# Tuning of MoTeSe (R3m) toward a target band gap by means of the biaxial strain in the (0001) plane

The question addressed here is which biaxial strain in the (0001) plane yields a band gap of 0.97 eV for MoTeSe (R3m), within 0.01 eV. It is answered by HSE06@PBE calculations in GPAW. Structural relaxation was carried out with PBE+D3(BJ) before the calculations reported here. Runs are possible at -1, 0, +1 and +2 % only, and no other settings were considered.

At 0 %, a value of 0.92 eV is obtained. With the value too low and the direction of change not yet known, a second setting, +2 %, is tried. This gives 0.85 eV. The straight line through the two latest values crosses the target at roughly -1.4 %. Accordingly, -1 % is chosen as the nearest available setting, and 0.97 eV is obtained. The target value, 0.97 eV, is thus reached within the tolerance, and the search was stopped.